This section searches 9 crystals that contain copper for an elastic constant C33 of 333.3 GPa within 4.0 GPa. Each candidate is calculated in turn with PET-OMat-S in UPET. The table below collects the volume per atom of every candidate from earlier calculations.

| candidate | volume per atom (Å³) |
|---|---|
| NiCuSbAs (P3m1) | 17.1 |
| Ti2Cu2Ag (R3m) | 15.2 |
| NiCu3Pt2 (P-3m1) | 13.1 |
| Ca2MnCuO6 (P4/mmm) | 11.1 |
| CoCu3N (R3m) | 11.6 |
| MgTiCu2O4 (P-6m2) | 11.5 |
| Cu2AgPt (R-3m) | 14.4 |
| CoNi2Cu (P3m1) | 11.0 |
| Al2NiCu (P-6m2) | 13.0 |

The choice follows a trend from earlier results for crystals that contain copper: where the volume per atom is larger, the elastic constant C33 is mostly lower.

The search starts at NiCu3Pt2, whose elastic constant C33 is 292.4 GPa. The value falls short of the target, so we move to MgTiCu2O4, whose volume per atom of 11.5 Å³ is smaller. It gives 208.8 GPa. With MgTiCu2O4, the search moves away from the target instead of toward it, so the volume per atom is not the only factor. We continue with CoNi2Cu, whose volume per atom is smaller at 11.0 Å³, because the last result is too low. This yields 332.3 GPa. We reach the target with CoNi2Cu, at 332.3 GPa, after three runs.